### Finding the strain along [100] under uniaxial stress that gives SiPb2 (Imm2) a chosen transverse strain

We look for the strain along [100] under uniaxial stress that brings the transverse strain of SiPb2 (Imm2) to 0.44 %, with a tolerance of 0.06 %, using MACE-MPA-0 calculations in MACE. Calculations can only be run at the following settings: -1.5, -0.75, +0.75 and +1.5 %.

A first run at −0.75 % yields 0.30 %. The value so far is too low. Since a crystal that is stretched in one direction usually shrinks across it, the next setting should be −1.5 %, which gives 0.60 %. Neither −1.5 % nor −0.75 % gives a result within the tolerance, even though the target of 0.44 % lies between them and they are adjacent settings. The closest result is that of −0.75 %, namely 0.30 %, and a linear estimate places the target at about −1.10 %.